This search looks among 13 crystals of space group P-43m for a density of 1.9 g/cm³ within 0.1 g/cm³. Each candidate is calculated in turn with PBE in the unnamed code.

For all candidates the mean atomic mass is known in advance, as the table shows.

```
candidate  mean atomic mass (u)
Zn4SO3                    42.70
Y4Sn3N4                   69.80
MgCd3Te4                 108.99
Si4N3                     22.05
HfSi7                     46.89
ZnBe3Te4                  75.35
CdCu3O4                   45.88
Si7C                      26.08
Zn3BeTe4                  89.44
Si5N3                     22.81
YAl3N4                    28.23
TaSiO4                    45.51
Si3B4                     18.21
```

Earlier results for crystals of space group P-43m show that those with a higher mean atomic mass mostly have a higher density. This guides the choice among the candidates.

Starting with Zn3BeTe4, the calculation gives 5.4 g/cm³. Since the result is above the target, Si3B4 is chosen next for its lower mean atomic mass of 18.21 u. Its result is 1.9 g/cm³. With 1.9 g/cm³, Si3B4 meets the target after two runs.